The aim was to find the biaxial strain in the (10-10) plane at which the density of CrW2MoN4 (P3m1) reached 11.938 g/cm³, within 0.020 g/cm³. Calculations with SevenNet-0 in SevenNet 0.13.0 were used. Runs were possible only at -1, 0, +1 and +2 %.

At 0 %, the first run gave 11.852 g/cm³. The last value came out too low. As stretching a crystal usually lowers its density, the appropriate side was clear, and -1 % produced 11.949 g/cm³. The result fell inside the tolerance, so no further runs were made. The search took two runs.